Out of 9 crystals of space group I-4, the search looks for one with an effective electron mass of 0.279 mₑ ± 0.020 mₑ. Each candidate is calculated in turn with LDA in CP2K. The geometries used here were obtained from an earlier relaxation with PBEsol. The table below lists, for each candidate, the band gap obtained in earlier calculations.

| candidate | band gap (eV) |
|---|---|
| AlAsO4 | 4.3 |
| Si5GeN8 | 3.6 |
| Mg2SiSnN4 | 2.4 |
| Al4As3PO16 | 4.4 |
| Al2AsPO8 | 4.6 |
| SiGe5N8 | 2.2 |
| Al4AsP3O16 | 4.9 |
| Zn2GaPN4 | 2.5 |
| AlPO4 | 5.7 |

For crystals of space group I-4, earlier results indicate that band gap and effective electron mass mostly rise together. Candidates with a larger band gap are therefore expected to have a larger effective electron mass. The first candidate is Al4As3PO16, with an effective electron mass of 0.672 mₑ. To bring the result down, a crystal with a smaller band gap is chosen, namely SiGe5N8 at 2.2 eV, and it yields 0.262 mₑ. With this result the target of 0.279 mₑ is met within the tolerance, and this crystal is therefore the answer.